At which biaxial strain in the (001) plane does the strain normal to the plane of Nb3W4Mo (Cmm2) reach 0.99 %, within 0.20 %? This is answered with PET-OMat-S calculations in UPET 0.3.1. The accessible settings are limited to -2, -1, +1 and +2 %, and no intermediate values can be run.

A first run at -2 % yields 1.96 %. So far the result is too high, and a crystal that is stretched in a plane usually gets thinner across it. This points to +1 % as the next setting, which yields -1.04 %. Drawing a straight line through the last two results points to about -1.0 %. At -1 %, the nearest setting available, the result is 0.99 %. Here the result falls within the tolerance, which concludes the search.